The question here is what biaxial strain in the (0001) plane brings the in-plane stress of AlGa3O6 (R3) to −4.5 GPa, within 0.9 GPa. Runs with GFN1-xTB in tblite are used to find it. The settings covered by the runs are -3, -1.5, +1.5 and +3 %. No other settings can be checked with this data.

At +1.5 %, the first calculation gives 4.3 GPa.

At this point the value is too high. The search continues on the side given by the fact that more stretching needs more tensile stress, which leads to −1.5 % and a result of −4.7 GPa.

The result is within the tolerance, so the search stops here.

If one interpolates between the runs, a value of exactly −4.5 GPa corresponds to about −1.43 %.